The aim of this search is to identify, among 8 films that contain lithium, one whose ionisation energy equals 4.378 eV to within 0.070 eV. Each candidate was calculated individually with VASP at the PBE+D3(BJ) level. All calculations used structures that had been relaxed beforehand with PBEsol.

For reference, the values of band gap obtained in earlier calculations are summarised below for all candidates.

| candidate | crystal structure | film | band gap (eV) |
|---|---|---|---|
| LiC(010) | Immm | 16.9 Å | 2.7 |
| KNaLi2Te2(110) | Pmma | 7.0 Å | 1.8 |
| Li3SbO4(100) | I4/mmm | 10.4 Å | 1.8 |
| NaLiAl2Se4(110) | C222_1 | 13.2 Å | 2.4 |
| Li2AlGaO4(010) | C2/m | 5.7 Å | 3.1 |
| Na3LiS4(11-20) | P-6m2 | 6.5 Å | 1.3 |
| LiCuS2(100) | Pnnm | 11.7 Å | 0.6 |
| Li2SnN2(11-20) | P-3m1 | 9.8 Å | 0.8 |

Previous results for films that contain lithium show a general tendency for the ionisation energy to be higher when the band gap is larger, and candidates were chosen with this in mind.

Starting with LiC(010), the calculated ionisation energy is 6.214 eV. The value lies above the target. The next candidate, Li2SnN2(11-20), has a smaller band gap of 0.8 eV and yields 4.330 eV. This is the crystal sought, identified after two runs.